Here we look for a biaxial strain in the (0001) plane that brings the volume per atom of YCu5 (P6/mmm) to 14.54 Å³. The tolerance is 0.01 Å³. The runs use optB88-vdW in SIESTA. Keep the available settings in mind. They are -1.5, -1, -0.5 and 0 %, and nothing in between.

First run: at 0 %, we get 14.63 Å³. With the value too high, we look to what we know: stretching a crystal usually gives it more volume. This points to -1 %, which gives 14.46 Å³. From the last two runs, a linear estimate puts the target at about -0.53 %. We take -0.5 %, the closest available. It gives 14.54 Å³. This is close enough to the target of 14.54 Å³, and we stop after three runs.